Among 9 crystals that contain chromium, the one with an elastic constant C11 of 190.27 GPa is to be found, to within 10.00 GPa. The candidates are calculated one at a time in UPET with PET-OMat-S. The table below gives the formation energy for each candidate, as obtained in earlier calculations.

| candidate | structure | formation energy (eV/atom) |
|---|---|---|
| Ti6NbCrC4 | P-6m2 | -0.549 |
| Mg2CrB6 | P6/mmm | -0.190 |
| CrMoSe6 | Fm-3m | 0.229 |
| CrPtTe2 | P-3m1 | -0.114 |
| Cr3P | I-42m | -0.334 |
| CrH2 | fluorite | 0.033 |
| CrMoCN | P3m1 | -0.243 |
| Zr2Ta3CrN6 | P3m1 | -1.003 |
| Cr2Cu2AsP | P4mm | -0.049 |

Among crystals that contain chromium, a higher formation energy has mostly been found together with a lower elastic constant C11 in earlier results. The search is guided by this rule.

The first candidate is CrMoCN, for which an elastic constant C11 of 471.31 GPa is obtained. A higher formation energy should bring the value down, so CrH2 is chosen, with 0.033 eV/atom. Its result is 200.15 GPa. The target, 190.27 GPa, is met within the tolerance, so the search ends with this crystal after two runs.